Calculations with PBEsol in GPAW are used to find the share of As replaced by P at which AlAsO4 (I-4) has a density of 2.80 g/cm³. A deviation of up to 0.03 g/cm³ is accepted. A run can be set up at 0, 25, 50, 75 and 100 %, but not at any other setting.

A first run at 50 % gives 2.49 g/cm³. Too low so far. To learn the direction, a second run is made at 25 %, giving 2.65 g/cm³. A straight line through the last two runs reaches the target at about 2 %. The nearest available setting is 0 %, which gives 2.79 g/cm³. This result is close enough to the target, so no further run is needed.

The table below lists every run described above, in the order in which it was made.

\begin{tabular}{lr}
\hline
share replaced (\%) & density (g/cm³) \\
\hline
50 & 2.49 \\
25 & 2.65 \\
0 & 2.79 \\
\hline
\end{tabular}